Among 10 crystals of space group Pm-3m, we look for a linear thermal expansion coefficient at 300 K of 17.9 ×10⁻⁶/K within 0.5 ×10⁻⁶/K. Candidates are run one after another, with PET-OMAD-S in UPET 0.3.1. Earlier calculations give the shear modulus of each candidate. They are listed below.

\begin{tabular}{lr}
\hline
candidate & shear modulus (GPa) \\
\hline
Hf4C3N & 172.1 \\
Ca3PbTe4 & 23.2 \\
CaCd3F8 & 31.0 \\
Sc4Sb3P & 39.3 \\
TiNb3C4 & 151.4 \\
Sc3GaO & 63.6 \\
Sc3AlO & 67.8 \\
Sc3InO & 60.3 \\
Y3InC & 62.0 \\
Y4Bi3As & 36.2 \\
\hline
\end{tabular}

Earlier results show a trend for crystals of space group Pm-3m. A higher shear modulus usually comes with a smaller linear thermal expansion coefficient at 300 K. We choose candidates with this in mind.

1. We start with Ca3PbTe4, which gives 18.5 ×10⁻⁶/K.
2. Since the result is too high, the next candidate has a higher shear modulus: Y4Bi3As, at 36.2 GPa, giving 12.9 ×10⁻⁶/K.
3. The linear estimate is a shear modulus of about 24.6 GPa. The closest remaining candidate is CaCd3F8, at 31.0 GPa, which gives 18.1 ×10⁻⁶/K.

That matches 17.9 ×10⁻⁶/K. The search ends after three runs.